The share of Ga replaced by Al needed for a chosen lattice parameter c in Ga2AsP (P2_1/m)

For Ga2AsP (P2_1/m), which share of Ga replaced by Al brings the lattice parameter c to 6.947 Å, within 0.008 Å? We calculate it with r2SCAN+D4, using the unnamed plane-wave code. The settings we can actually compute are 0, 25, 62.5, 75 and 100 %, and no others.

The first calculation is at 75 %, and it gives 6.977 Å. Too high, and with a single point the direction is unclear. A second run at 62.5 % gives 6.952 Å. That is within the tolerance, so the search stops here.